# Search among crystals of space group C2/m for a given effective hole mass

Of 16 crystals of space group C2/m, one with an effective hole mass of 0.97 mₑ, within 0.08 mₑ, is sought. Each candidate is calculated in turn with r2SCAN in the unnamed code.

Values of minimum direct gap from earlier calculations are as follows.

\begin{tabular}{lr}
\hline
candidate & minimum direct gap (eV) \\
\hline
Mg5Cd2O7 & 3.15 \\
Ca2TaN3 & 1.75 \\
Ca2LaTaO6 & 4.15 \\
Sc2AlN3 & 0.88 \\
Mg2CdHg3O6 & 2.04 \\
YIn4N5 & 0.97 \\
YAlGa6N8 & 0.68 \\
Mg2V2O7 & 3.06 \\
YSc2N3 & 1.12 \\
YS2 & 2.46 \\
TaZn2N3 & 1.38 \\
LuYSc8Ga2N12 & 0.71 \\
Mg2ZnC3N6 & 3.71 \\
Ti3Pb2O8 & 2.15 \\
HfTi3O8 & 2.34 \\
Y3Sc2AlN6 & 0.70 \\
\hline
\end{tabular}

For crystals of space group C2/m, earlier results indicate that minimum direct gap and effective hole mass mostly rise together: a larger minimum direct gap usually means a larger effective hole mass. The next candidate is picked on this basis.

First candidate: Y3Sc2AlN6, with an effective hole mass of 0.40 mₑ.

Too low. Next candidate, larger in minimum direct gap: TaZn2N3 (1.38 eV), with 0.53 mₑ.

The linear estimate for the minimum direct gap is about 3.68 eV, and of the remaining candidates Mg2ZnC3N6 comes nearest, with 3.71 eV. It gives 1.00 mₑ.

This crystal is the one sought, and the search ends.